Sought: the strain along [001] under uniaxial stress at which ZrHfSe4 (I-4m2) has a volume per atom of 27.406 Å³, within 0.070 Å³. Calculated with PBE in CP2K. Calculations can be run at -3, -1.5, 0, +1.5 and +3 % only.

At 0 % the result is 26.730 Å³.

The value so far is too low. Since stretching a crystal usually gives it more volume, the next run uses +3 %, which gives 27.401 Å³.

This meets the target within the tolerance. The search ends after two runs.